This section shows how to search a set of 14 crystals of space group P4/mmm for a mean nearest-neighbour distance of 2.873 Å, within 0.030 Å. The mean nearest-neighbour distance of each candidate is calculated in turn with MACE-MPA-0 in MACE.

The following table lists the known mean atomic mass of each crystal.

| candidate | mean atomic mass (u) |
|---|---|
| NaHf2AlO6 | 50.3 |
| SnPb3Te4 | 156.3 |
| SrHfSnPbO6 | 68.8 |
| Ba2ZrVO6 | 51.3 |
| Sc2PCl3 | 37.9 |
| FeNiO2 | 36.6 |
| TaPb2SbO6 | 81.3 |
| TiAlRu2 | 69.2 |
| Y2ScAlO6 | 34.6 |
| YScN2 | 40.5 |
| GdTiSO2 | 53.8 |
| TiNbCN | 41.7 |
| La2ZnSiO6 | 46.7 |
| HgPd | 153.5 |

Earlier results for crystals of space group P4/mmm show that those with a higher mean atomic mass mostly have a larger mean nearest-neighbour distance. We use this trend to guide our choice.

For the first run we choose GdTiSO2, and obtain 2.203 Å. Because this is too low, the next run is for HgPd, a crystal with a higher mean atomic mass (153.5 u). It yields 2.886 Å. This crystal meets the target within the tolerance, which concludes the search.